Strain along [0001] under uniaxial stress as a control parameter for the c-axis lattice thermal conductivity at 300 K of Al2O3 (R-3c)

At which strain along [0001] under uniaxial stress does Al2O3 (R-3c) reach a c-axis lattice thermal conductivity at 300 K of 39.84 W/(m K), within 0.20 W/(m K)? We determine this by PBEsol calculations with VASP 6.6.1. The runs can only be carried out at the following settings: -3, -2, -1 and 0 %.

The starting point is 0 %, with a result of 36.64 W/(m K). The first run used a setting at one end of the available range, and its result came out too low. Only settings on one side are left to try, so the next run uses -2 %. It gives 39.80 W/(m K). That is close enough to the target, and no further run is needed.